The band gap of ZnS (wurtzite) depends on the share of S replaced by Se. The aim is a value of 3.23 eV, within 0.05 eV. The runs use HSE06 in the unnamed code. Atomic positions and cells were relaxed beforehand with r2SCAN. Calculations are available only at 0, 16.7, 50, 83.3 and 100 %.

The first run is at 0 %. It gives 3.44 eV. The first run used an extreme setting. Its value was too high. Only settings on one side remain. The next run uses 50 %. It gives 2.89 eV.

The last two runs define a straight line. It meets the target at about 19 %. The next run is at 16.7 %, the nearest available setting, and gives 3.23 eV. This value is close enough to the target. The search is complete.

All runs are collected in the following table. They appear in the order in which they were carried out.

```
share replaced (%),band gap (eV)
0,3.44
50,2.89
16.7,3.23
```